Which of 15 films with (100) faces that contain oxygen has an ionisation energy of 5.283 eV, within 0.100 eV? The ionisation energy is calculated for one candidate at a time with r2SCAN in VASP.

Below is the mean nearest-neighbour distance for every candidate. These values were calculated earlier.

```json
[
  {"candidate": "SnO2(100)", "crystal structure": "Pbcn", "film": "7.1 Å", "mean nearest-neighbour distance (Å)": 2.01},
  {"candidate": "CO2(100)", "crystal structure": "P4_12_12", "film": "8.1 Å", "mean nearest-neighbour distance (Å)": 1.31},
  {"candidate": "SiO2(100)", "crystal structure": "P4_12_12", "film": "10.1 Å", "mean nearest-neighbour distance (Å)": 1.58},
  {"candidate": "HfSnO4(100)", "crystal structure": "C2/m", "film": "15.8 Å", "mean nearest-neighbour distance (Å)": 2.05},
  {"candidate": "HfSiO4(100)", "crystal structure": "P-42_1m", "film": "9.0 Å", "mean nearest-neighbour distance (Å)": 1.73},
  {"candidate": "Al2O3(100)", "crystal structure": "C2/m", "film": "11.5 Å", "mean nearest-neighbour distance (Å)": 1.78},
  {"candidate": "ZrO2(100)", "crystal structure": "P4_2/nmc", "film": "9.0 Å", "mean nearest-neighbour distance (Å)": 2.06},
  {"candidate": "ZrHfO4(100)", "crystal structure": "Cmmm", "film": "13.7 Å", "mean nearest-neighbour distance (Å)": 2.01},
  {"candidate": "Mg5ZnO6(100)", "crystal structure": "C2/m", "film": "6.3 Å", "mean nearest-neighbour distance (Å)": 2.09},
  {"candidate": "TiGeO4(100)", "crystal structure": "P-42_1m", "film": "9.1 Å", "mean nearest-neighbour distance (Å)": 1.85},
  {"candidate": "SnSiO4(100)", "crystal structure": "Pmn2_1", "film": "8.9 Å", "mean nearest-neighbour distance (Å)": 1.80},
  {"candidate": "GeO2(100)", "crystal structure": "Pbcn", "film": "4.3 Å", "mean nearest-neighbour distance (Å)": 1.76},
  {"candidate": "Mg4ZnO5(100)", "crystal structure": "C2/m", "film": "12.9 Å", "mean nearest-neighbour distance (Å)": 1.99},
  {"candidate": "GeSnO4(100)", "crystal structure": "P-42_1m", "film": "4.6 Å", "mean nearest-neighbour distance (Å)": 1.80},
  {"candidate": "NaNiO2(100)", "crystal structure": "C2/m", "film": "10.0 Å", "mean nearest-neighbour distance (Å)": 1.97}
]
```

Earlier data on films with (100) faces that contain oxygen link the mean nearest-neighbour distance to the ionisation energy. A larger mean nearest-neighbour distance there mostly means a lower ionisation energy. This directs the search.

1. The first candidate is ZrHfO4(100). Its ionisation energy comes out at 7.699 eV.
2. The result is above the target. The next candidate should have a larger mean nearest-neighbour distance. Mg5ZnO6(100), at 2.09 Å, gives 5.217 eV.

This crystal is the one sought. The search ends.